Search for the strain along [001] under uniaxial stress that brings the density of La4BiSb3 (Pm-3m) to 6.63 g/cm³, within 0.01 g/cm³. The values are calculated with SevenNet-0 in SevenNet 0.13.0. Only the following settings are available: -2.25, -1.5, -0.75 and 0 %.

The search begins at -1.5 %, with a result of 6.66 g/cm³.
Because stretching a crystal usually lowers its density and the current value is too high, the next setting to try is 0 %. This yields 6.60 g/cm³.
From the last two runs, a straight line puts the target at about -0.75 %. At -0.75 % the value is 6.63 g/cm³.
This lies within the tolerance. The search ends.